This section searches 11 films with (100) faces for one with an ionisation energy of 6.821 eV, within 0.200 eV, calculating one candidate at a time with PBE in VASP 6.6.1. From earlier calculations, the band gap of every candidate is already known, as listed below.

| candidate | crystal structure | film | band gap (eV) |
|---|---|---|---|
| Mg5ZnO6(100) | C2/m | 13.6 Å | 1.644 |
| Mg3ZnO4(100) | I4/mmm | 4.3 Å | 2.242 |
| HfO2(100) | Pca2_1 | 10.5 Å | 4.156 |
| Na2HgO2(100) | I4/mmm | 3.5 Å | 1.614 |
| CdHg4S5(100) | I-4m2 | 6.4 Å | 0.902 |
| YSc4N5(100) | C2/m | 9.4 Å | 0.649 |
| ZrO2(100) | P4_2/mnm | 7.4 Å | 3.497 |
| LaVO4(100) | I4_1/amd | 3.8 Å | 3.396 |
| KLaPdO3(100) | C2/m | 19.6 Å | 0.300 |
| Sc3GaN4(100) | I4/mmm | 11.2 Å | 0.886 |
| MgZn3Cd2O6(100) | C2 | 10.1 Å | 1.024 |

For films with (100) faces, earlier results point to a trend: a larger band gap mostly comes with a higher ionisation energy. The choice of candidates follows it.

The search begins with Na2HgO2(100), which gives 3.117 eV. For HfO2(100), chosen for its larger band gap of 4.156 eV after a result that was too low, the calculation gives 7.034 eV. Too high. Moving to a smaller band gap, the next choice is LaVO4(100) (3.396 eV), which yields 6.780 eV. With this crystal found, the search is complete after three runs.